Biaxial strain in the (111) plane and the minimum direct gap of InP (zinc blende)

The question addressed here is at which biaxial strain in the (111) plane the minimum direct gap of InP (zinc blende) comes to 0.35 eV within 0.01 eV. Calculations with PBEsol in Quantum ESPRESSO provide the answer. Calculations are available only at the settings -0.75, 0, +0.75 and +1.5 %.

The first run, at 0 %, gives 0.56 eV. This value is too high, and a single run does not show which direction to take, so a second run is made at +1.5 %. It gives 0.35 eV. With the result inside the tolerance, the search is complete after two runs.